**Going through crystals of space group P3m1 to match a density**

Which of 9 crystals of space group P3m1 has a density of 6.916 g/cm³, within 0.100 g/cm³? To find out, we run PBE+D3(BJ) calculations in VASP, one candidate per run.

What we have to start with is the mean atomic mass of each one:

| candidate | mean atomic mass (u) |
|---|---|
| AlB2Sb3 | 69.0 |
| HfSnSe3S | 94.4 |
| HfPt2Te5Se | 142.8 |
| GaCuSb2S5 | 59.7 |
| Ga2B4AsN5 | 27.3 |
| NbW3Se2S6 | 82.9 |
| VWSe3S | 84.0 |
| Ga2Cu2Se3S | 66.9 |
| AlAuSeS | 83.7 |

Because earlier results for crystals of space group P3m1 show a higher mean atomic mass mostly paired with a higher density, the mean atomic mass guides which candidate to try.

Our first calculation is for Ga2Cu2Se3S, which comes to 5.428 g/cm³. This undershoots. The search turns to HfSnSe3S, whose mean atomic mass is higher at 94.4 u. The result is 6.490 g/cm³. The result lies below the target. The next candidate therefore has a higher mean atomic mass, namely HfPt2Te5Se at 142.8 u, and gives 9.352 g/cm³. Between 94.4 u and 142.8 u: that's the mean atomic mass the wanted crystal should have, judging by the results and the rule we followed. Unfortunately, none of the untried candidates has a mean atomic mass in that interval, so there's nothing left to pick. Of the three runs we made, the one that got nearest was for HfSnSe3S, at 6.490 g/cm³.